## Finding a target density among crystals of space group R-3

The question here was which of the 16 crystals of space group R-3 reaches a density of 6.80 g/cm³ to within 0.20 g/cm³. I used SevenNet-l3i5 in SevenNet and calculated the candidates one after the other.

For every candidate the mean atomic mass was known beforehand, as shown in the table.

| candidate | mean atomic mass (u) |
|---|---|
| CaSnB2O6 | 28 |
| MgAg2C2O6 | 33 |
| CsBrF6 | 41 |
| Lu3AlO6 | 65 |
| RbBrF6 | 35 |
| VAl3O6 | 23 |
| Li2SbAsO6 | 31 |
| AlFeBi2O6 | 60 |
| Al3InO6 | 29 |
| AlGaO3 | 29 |
| SrHfO3 | 63 |
| ZnGeO3 | 37 |
| Zr3Hf3AlPb | 130 |
| W3SeO12 | 51 |
| MoSnH2O6 | 31 |
| KBrF6 | 29 |

For crystals of space group R-3, earlier results suggest that the density is mostly higher when the mean atomic mass is higher. I used this rule to pick candidates.

I started with RbBrF6, which gave 3.45 g/cm³. This was too low, so I chose a crystal with a higher mean atomic mass next: Lu3AlO6, whose mean atomic mass is 65 u. It gave 8.62 g/cm³. The straight line through the two most recent results meets the target at a mean atomic mass of about 54 u. The nearest candidate still left was W3SeO12 (51 u), which gave 6.78 g/cm³. That meets the target of 6.80 g/cm³ within the tolerance, so this is the crystal I wanted, found after three runs.